Search over biaxial strain in the (001) plane for HfVCoSi2 (I-4m2). Goal: volume per atom 14.557 Å³ ± 0.010 Å³. Each run uses PET-OMat-S in UPET. The available settings are limited to -1, -0.5, 0, +0.5 and +1 %.

First run, at +1 %: 14.614 Å³. The last result was too high. Given that stretching a crystal usually gives it more volume, 0 % is chosen next. It yields 14.485 Å³.

A straight line through the last two runs reaches the target at about +0.56 %. The nearest available setting, +0.5 %, gives 14.551 Å³. This is within tolerance. The search ends.